My aim was a crystal with a density of states near the Fermi level of 0.57 states/eV per atom, within 0.03 states/eV per atom, chosen from 11 crystals that contain iridium. I calculated each candidate's density of states near the Fermi level in turn with r2SCAN in VASP 6.6.1. I used crystal structures that had already been relaxed with PBEsol.

For every candidate, the mean atomic mass is already known:

| candidate | structure | mean atomic mass (u) |
|---|---|---|
| CoIrSi2 | P4/mmm | 76.83 |
| LaIr2Si2 | I4/mmm | 115.90 |
| Ni2Cu2Ir | R-3m | 87.34 |
| Sr2IrSnO6 | P4/mmm | 58.22 |
| AlCuIr | P3m1 | 94.25 |
| BaIr2P2 | I4/mmm | 116.74 |
| CuPtIr | P3m1 | 150.28 |
| IrTeS | Cm | 117.29 |
| Ni3IrSi3Ge | Pm | 65.65 |
| PtIr | Pmmn | 193.65 |
| GdScIr4 | F-43m | 161.85 |

Earlier results for crystals that contain iridium show that those with a higher mean atomic mass mostly have a higher density of states near the Fermi level, and I used this to guide my choice.

1. The first candidate is Ni3IrSi3Ge, and its density of states near the Fermi level comes out as 0.26 states/eV per atom.
2. Falling short of the target, I turned to a crystal with a higher mean atomic mass, AlCuIr at 94.25 u. It gives 0.41 states/eV per atom.
3. The linear estimate from the last two results is a mean atomic mass of about 124.76 u. IrTeS, with 117.29 u, is nearest among those left and gives 0.24 states/eV per atom.
4. That step with IrTeS took me further from the target, which shows that the mean atomic mass is not everything. The search goes on. Since the value is too low, I chose GdScIr4, with a mean atomic mass of 161.85 u, which is higher. The result is 0.57 states/eV per atom.

This crystal fits the target of 0.57 states/eV per atom, and I stopped there after four runs.